## Search over biaxial strain in the (001) plane for a target density of BaSrCd4Si4 (Cm)

This search looked for the biaxial strain in the (001) plane that brought the density of BaSrCd4Si4 (Cm) to 5.381 g/cm³, within 0.010 g/cm³, using PET-OMat-S calculations in UPET. No runs were possible at settings other than 0, +1, +2 and +3 %.

A first run was made at 0 %, giving 5.449 g/cm³.

The last value was too high. The next setting, +2 %, was taken from the side indicated by the fact that stretching a crystal usually lowers its density, and the run gave 5.306 g/cm³.

From the last two runs, a linear estimate placed the target near +1.0 %. The closest setting that could be used was +1 %, where the value was 5.380 g/cm³.

That value was close enough to 5.381 g/cm³, and the search stopped there, having taken three runs.